Which of the 15 crystals that contain platinum has a Fermi velocity of 4.281 ×10⁵ m/s, to within 0.300 ×10⁵ m/s? Calculations with SCAN in VASP 6.6.1 answer this, taking one candidate at a time. The table lists the volume per atom of each candidate as obtained in earlier calculations.

```
candidate              volume per atom (Å³)
PtRhSi (half-Heusler)                 14.42
Pt2Mo (I4/mmm)                        15.06
TiAlCoPt (P4mm)                       13.44
PtSiGe (half-Heusler)                 16.47
FeCo2Pt (C2/m)                        12.54
AlCu2Pt (P2/m)                        12.80
PtSi (I-4m2)                          15.11
YPt3 (Cu3Au type)                     16.66
PtSn2 (fluorite)                      22.01
In2Pt (antifluorite)                  21.26
Pt2WMo (P4/mmm)                       14.74
TaPt (P4/nmm)                         16.29
PtRh (R-3m)                           14.16
FePt (P4/mmm)                         13.46
Mg2Pt (antifluorite)                  19.63
```

Earlier results for crystals that contain platinum show that those with a larger volume per atom mostly have a higher Fermi velocity. This guides the choice of the next candidate.

The first candidate is PtSiGe, with a Fermi velocity of 9.305 ×10⁵ m/s.

The value is above the target, which calls for a smaller volume per atom. FeCo2Pt, at 12.54 Å³, gives 4.358 ×10⁵ m/s.

With this result the crystal matches the target of 4.281 ×10⁵ m/s within the tolerance, and the search stops.